Pressure as a control on the minimum direct gap of K6Si2O7 (P2_1/c)

Calculations with r2SCAN in VASP 6.6.1 serve to locate the pressure at which K6Si2O7 (P2_1/c) reaches a minimum direct gap of 5.0 eV, within 0.1 eV. Only the settings 0, 4, 8 and 16 GPa were available for the runs.

Starting at 16 GPa, the calculation gives 5.5 eV. With the first setting already at the limit of the range and its result too high, every remaining candidate lies on one side. Next in line is 4 GPa, with a result of 4.7 eV.

From a linear estimate through the last two runs, the target lies near 8.5 GPa, so the next run is at 8 GPa, the closest setting available. It gives 5.0 eV. With this value inside the tolerance, the search stops after three runs.